Finding the share of As replaced by P that gives AlAs (zinc blende) the wanted mean nearest-neighbour distance

We want to find the share of As replaced by P at which AlAs (zinc blende) has a mean nearest-neighbour distance of 2.366 Å, give or take 0.003 Å. To find it, we run PBE+D3(BJ) in CP2K 2026.2. The set of possible runs is limited to 0, 25, 50, 75 and 100 %.

So first we try 25 %. That gives 2.407 Å. The result is too high. To find out which direction helps, we make a second run at 50 %, which comes out at 2.391 Å. Using a straight line through the two latest runs, we'd expect the target at about 89 %. We run the nearest setting, 100 %, and get 2.359 Å. Since the target falls between what we got at 50 % and at 100 %, the next run is at 75 %, in between. That gives 2.375 Å. Neither 75 % nor 100 % gives a result within the tolerance of the goal, even though 2.366 Å lies between them and they are neighbours. The closer one is 100 %, which gives 2.359 Å. Interpolating linearly between the two results, we would expect to reach the target at about 89 %.

For reference, here is every run in the order it was made.

```
share replaced (%)	mean nearest-neighbour distance (Å)
25	2.407
50	2.391
100	2.359
75	2.375
```